Searching films with (10-10) faces for a chosen ionisation energy

Which of 16 films with (10-10) faces gives an ionisation energy of 6.59 eV? We accept results within 0.10 eV. Calculations use HSE06@PBE in GPAW 26.7.0, one candidate at a time. The geometries come from an earlier relaxation with PBE. For each candidate, the band gap is known from earlier calculations. The table lists these values.

| candidate | crystal structure | film | band gap (eV) |
|---|---|---|---|
| SiO2(10-10) | P3_121 | 11.6 Å | 4.3 |
| Li4Cl3F(10-10) | – | 14 Å, F at the surface | 7.0 |
| Na2LiF3(10-10) | P-3m1 | 5.5 Å | 7.8 |
| HgTe(10-10) | P3_121 | 6.8 Å | 1.2 |
| Zn3Te2O(10-10) | – | 11 Å, O at the surface | 1.3 |
| Cs2BrCl(10-10) | R-3m | 8.9 Å | 4.3 |
| AlInS3(10-10) | R-3 | 5.5 Å | 2.8 |
| Li3Al2GaO6(10-10) | P31m | 4.6 Å | 3.9 |
| Zn3Te2Se(10-10) | – | 11 Å, Se at the surface | 2.2 |
| CsCdBr3(10-10) | P6_3/mmc | 20.5 Å | 4.1 |
| Si5PbC6(10-10) | P31m | 9.6 Å | 2.3 |
| MgS(10-10) | P6_3mc | 10.5 Å | 1.4 |
| Zn3CdO4(10-10) | – | 11 Å, Cd at the surface | 2.0 |
| LiMgP(10-10) | P-62m | 22.7 Å | 1.1 |
| MgZn3CdHgO6(10-10) | – | 10 Å, Hg at the surface | 2.6 |
| SiSn(10-10) | wurtzite | 3.7 Å, H-capped | 2.1 |

In earlier results for films with (10-10) faces, candidates whose band gap is larger mostly have an ionisation energy that is higher. We rely on this when choosing. The search begins with Zn3Te2O(10-10), which gives 5.67 eV. Below target. The next choice is MgZn3CdHgO6(10-10), with a larger band gap of 2.6 eV. Its result is 7.30 eV. Drawing a straight line through the last two results gives a band gap of about 2.0 eV. We pick Zn3CdO4(10-10), whose band gap of 2.0 eV is closest. It gives 6.52 eV. The result is close enough to the target. So this crystal is the one we wanted.